Out of 10 crystals of space group P3m1, one with a transverse speed of sound of 3.6 km/s is wanted, within 0.1 km/s. The transverse speed of sound of each candidate is calculated separately, with r2SCAN in the unnamed code. Below is a table of the candidates and their known mean atomic mass.

| candidate | mean atomic mass (u) |
|---|---|
| Ga3InP4 | 56.0 |
| Ta2WCN2 | 97.6 |
| Ge11Sn | 76.5 |
| CuAgRu | 90.8 |
| Al3AsP2 | 36.3 |
| Ti2NbCN2 | 38.1 |
| ZrHfCN | 73.9 |
| Si7Ge5 | 46.6 |
| TiAl2Pt | 74.2 |
| AgPdSnSb | 113.7 |

Among crystals of space group P3m1, a higher mean atomic mass has mostly gone together with a lower transverse speed of sound in earlier results, and the search uses this to choose the next candidate.

1. The first candidate is CuAgRu, and its transverse speed of sound comes out at 2.3 km/s.
2. This is too low, so the next candidate has a lower mean atomic mass: Ga3InP4, whose mean atomic mass is 56.0 u. It gives 3.4 km/s.
3. A linear estimate puts the target at a mean atomic mass of about 49.7 u. Of the remaining crystals, Si7Ge5 comes closest with 46.6 u, and its calculation gives 4.2 km/s.

Summary of the search: no match was found. The mean atomic mass of the wanted crystal is expected to lie between 46.6 u and 56.0 u, based on the values obtained so far and the selection rule. The untried candidates all fall outside this range. The closest computed value is 3.4 km/s, for Ga3InP4.